**Screening crystals that contain phosphorus for a given density**

Here we search 10 crystals that contain phosphorus for a density of 4.899 g/cm³ within 0.060 g/cm³. We run PBE calculations in the unnamed plane-wave code, one candidate after the other. For every candidate we already know the mean atomic mass, as the following table shows.

| candidate | structure | mean atomic mass (u) |
|---|---|---|
| Ga4SbAs2P | Amm2 | 72.7 |
| TiSnP2N6 | Imm2 | 31.3 |
| Sr2SnSbP2 | P4mm | 79.6 |
| LaY4P5 | R-3m | 64.9 |
| In7As6P | R3m | 91.7 |
| Al2GaInAsP3 | Cm | 50.8 |
| HfTiSbP | P-3m1 | 94.8 |
| In3BP3N | Amm2 | 57.8 |
| In2AsP | P3m1 | 83.9 |
| Al3GaIn2P6 | Cm | 47.2 |

For crystals that contain phosphorus, earlier results give a useful rule: the mean atomic mass and the density mostly rise together, so a higher mean atomic mass points to a higher density. We let this guide the search.

The first candidate is Al3GaIn2P6, and its density comes out as 3.469 g/cm³. Too low. We therefore choose Ga4SbAs2P, with a higher mean atomic mass of 72.7 u, and obtain 4.921 g/cm³. That is within the tolerance, so this crystal is the one we wanted.